The task is to find the strain along [010] under uniaxial stress at which GaIn2Sb3 (Imm2) has a volume per atom of 32.738 Å³, within 0.020 Å³. Calculations with PET-MAD-S 1.6, run in UPET 0.3.1, provide the answer. The available runs cover -0.8, 0, +0.8 and +1.6 % and nothing in between.

Starting from 0 %, the calculation gives 32.861 Å³.

The value so far is too high. Since stretching a crystal usually gives it more volume, the next setting to try is -0.8 %, which gives 32.730 Å³. With the target reached within the tolerance, no further runs are needed. In total the search took two runs.